Adjusting biaxial strain in the (0001) plane to reach a set phonon-limited electron mobility at 300 K in the strained plane in CdH2O2 (P-3m1)

At which biaxial strain in the (0001) plane would the phonon-limited electron mobility at 300 K in the strained plane of CdH2O2 (P-3m1) come to 119.67 cm²/(V s), within 0.70 cm²/(V s)? This was determined by PBE+D3(BJ) calculations in Quantum ESPRESSO. For the mobility, the bands were fitted to HSE06 in VASP, and the electron–phonon couplings come from a GGA in Quantum ESPRESSO. The workflow allowed runs at -2.4, -1.6, -0.8 and 0 % and at no other settings.

A first calculation was made at 0 %. The result was 115.29 cm²/(V s). A value that was too low came from the first run, which had used the setting at the end of the range. The search therefore continued with -0.8 % on the only side left, and this run gave 120.15 cm²/(V s). The result lay close enough to the target of 119.67 cm²/(V s), so the search stopped here. Between the runs made, the value of exactly 119.67 cm²/(V s) corresponded to about -0.721 %.